Target: a Debye temperature of 614 K ± 2 K for Mg2Si (antifluorite). The setting varied is pressure, and each run is a PBEsol calculation in Quantum ESPRESSO 7.5. The available settings are limited to 0, 2, 4 and 6 GPa.

The first run, at 0 GPa, gives 571 K.
An undershoot at the very first run, which used the outermost setting, leaves a single direction open. Moving one step in that direction, to 2 GPa, gives 588 K.
Moving further in the same direction, to 4 GPa, gives 602 K.
On a straight-line estimate the target falls at about 5.7 GPa, so the next run is at the nearest setting, 6 GPa. It gives 614 K.
This is within the tolerance of the target, so the search ends here.